This search concerned the strain along [010] under uniaxial stress needed for MnFe2CoNi8 (Pmm2) to reach a transverse strain of -0.80 %, within 0.08 %. The transverse strain was calculated with MEAM, using LAMMPS 22 Jul 2025. The calculations were restricted to the settings -2.4, -1.2, +1.2 and +2.4 %, and no other values were accessible.

The first value obtained, at -1.2 %, was 0.42 %. Because a crystal that is stretched in one direction usually shrinks across it, and the value obtained so far was too high, the appropriate next setting was +1.2 %. It gave -0.41 %. A straight line through the last two runs reached the target at about +2.3 %. The nearest available setting was +2.4 %, which gave -0.80 %. The search was therefore finished, having reached -0.80 % within the tolerance.